This search targets a lattice parameter c of 5.5713 Å, within 0.0060 Å, for NbN (NiAs type). The variable is the pressure, and PET-MAD-S 1.6 calculations in UPET supply each value. Runs are available at 0, 4, 8 and 12 GPa and at no other settings.

The search starts at 0 GPa, where the result is 5.5892 Å.

The search now has a value that is too high. Because pressure usually shortens the lattice parameters, it turns to 4 GPa, and this run produces 5.5583 Å.

No available setting meets the target. The target of 5.5713 Å lies between the results for 0 GPa and 4 GPa, which are neighbours, and 4 GPa comes closest with 5.5583 Å. Linear interpolation between them places the target near 2.3 GPa.